The question is which pressure brings the volume per atom of LiZnP (half-Heusler) to 13.55 Å³, within 0.09 Å³. Each run uses rSCAN in GPAW 26.7.0. The search is limited to runs at 0, 3, 6, 9 and 12 GPa.

Run one: 0 GPa, with 15.46 Å³. It is known that pressure lowers the volume per atom. With the current value too high, the next setting is 6 GPa, giving 14.38 Å³.

A straight line through the last two runs reaches the target at about 10.6 GPa. The nearest available setting, 12 GPa, gives 13.60 Å³. The result lies within tolerance, and the search is complete after three runs.